The question is at which biaxial strain in the (010) plane the band gap of Si2GeO6 (C222) reaches 6.687 eV, within 0.001 eV. Calculations with HSE06@PBE in GPAW 26.7.0 answer it. Relaxation of the structures was done separately, with r2SCAN. Only the settings -2, -1, 0, +1 and +2 % are available for runs.

Run one is at 0 %. It gives 6.659 eV. The target is higher. With one run only, the way to go is unclear. The next run is at −2 %. It gives 6.690 eV. The target falls between the runs at −2 % and 0 %. The next run is placed at −1 %. The result is 6.687 eV. This lies within the tolerance, and the search ends.